# Crystals that contain strontium screened for a target mean nearest-neighbour distance

Which of 11 crystals that contain strontium has a mean nearest-neighbour distance of 2.74 Å, to within 0.02 Å? Candidates are calculated one after another with optB88-vdW in SIESTA 5.4.2. For all candidates, the mean atomic mass is available in advance, as shown below.

| candidate | structure | mean atomic mass (u) |
|---|---|---|
| BaSrHf2O6 | P4/mmm | 67.8 |
| Ba3SrO4 | Pm-3m | 70.5 |
| SrNb2PbO6 | P4/mmm | 57.7 |
| BaSrZrHfO6 | Pmmm | 59.1 |
| BaSr3O4 | Pm-3m | 58.0 |
| SrTi2PbO6 | P4/mmm | 48.7 |
| SrTiO3 | cubic perovskite | 36.7 |
| SrZrO3 | cubic perovskite | 45.4 |
| Sr2HfTiO6 | C2/m | 49.8 |
| K2SrTa2O7 | I4/mmm | 53.3 |
| SrCl2 | fluorite | 52.8 |

Earlier results for crystals that contain strontium show that those with a higher mean atomic mass mostly have a larger mean nearest-neighbour distance. This trend guides the choice of the next candidate.

Calculated first, SrTi2PbO6 gives a mean nearest-neighbour distance of 2.13 Å.

This lies below the target. With its higher mean atomic mass of 67.8 u, BaSrHf2O6 is calculated next and gives 2.25 Å.

With the value too low, Ba3SrO4 is chosen next for its higher mean atomic mass of 70.5 u. The calculation returns 2.74 Å.

The result is within the tolerance, and the search ends with this crystal.